This section finds the biaxial strain in the (11-20) plane at which the volume per atom of AlInSbP (P3m1) comes to 27.95 Å³, within 0.05 Å³, using calculations with rev-vdW-DF2 in CP2K 2026.2. Calculations are available only at -3, -2, -1 and 0 %.

The first run, at −3 %, gives 27.04 Å³.
So far the value is too low. It is known that stretching a crystal usually gives it more volume, and this points to −1 % as the next setting. The calculation there gives 27.64 Å³.
On a straight line through the last two runs, the target falls at roughly 0.0 %. The next run is therefore at 0 %, which gives 27.94 Å³.
That is close enough to the target of 27.95 Å³, and the search stops here.